Out of 11 crystals with the spinel structure, the aim was to find one with a lattice parameter a of 10.52 Å, allowing 0.10 Å. Candidates were calculated one after another with PET-OMAD-S in UPET 0.3.1. The table below listed the candidates with their mean atomic mass, which was known before the search began.

```
candidate  mean atomic mass (u)
Rb2MoO4                    47.3
Mg2SnO4                    33.0
ZnIn2S4                    60.5
Y2ZnSe4                    79.9
ZrSi2N4                    29.1
CaY2Se4                    76.3
CaCo2Se4                   67.7
CaCo2O4                    31.7
MgAl2O4                    20.3
Li2MoO4                    24.8
Zr2CuSe4                   80.3
```

The choice was guided by earlier results for crystals with the spinel structure: among them, a higher mean atomic mass mostly came with a larger lattice parameter a. Starting with Y2ZnSe4, we found a lattice parameter a of 11.35 Å. Since the last result was too high, a candidate with a lower mean atomic mass was taken. For ZnIn2S4 (60.5 u), 10.58 Å was obtained. With the value inside the tolerance around the target of 10.52 Å, this crystal was the answer, found after two runs.